### The band gap of crystals that contain lutetium and the choice of a candidate

Which of 10 crystals that contain lutetium has a band gap of 2.88 eV, within 0.20 eV? The band gap is calculated with HSEsol in VASP 6.6.1 for one candidate at a time. The geometries come from an earlier relaxation with PBEsol.

Below, each candidate is listed with its mean atomic mass, which is already known.

```
candidate  structure  mean atomic mass (u)
LaLu2YO6      Pmn2_1                  67.4
LuNbO4          P2/c                  55.3
LuGaO3           R3c                  58.5
LuScO3          P3m1                  53.6
Lu2MgS4       spinel                  71.8
LuCuS2          P3m1                  75.7
LuScInN3        I4mm                  62.8
Lu2SO2         P-3m1                  82.8
Lu3YO6            R3                  71.0
CsLuScAsC       P4mm                  88.0
```

Earlier results for crystals that contain lutetium show that those with a higher mean atomic mass mostly have a smaller band gap. This relation guides the choice among the candidates.

1. LuGaO3 is taken first, with a result of 5.17 eV.
2. The value exceeds the target, so the search moves to a higher mean atomic mass, taking Lu2MgS4 (71.8 u). Its result is 2.82 eV.

The value matches 2.88 eV within the tolerance, so this is the crystal sought.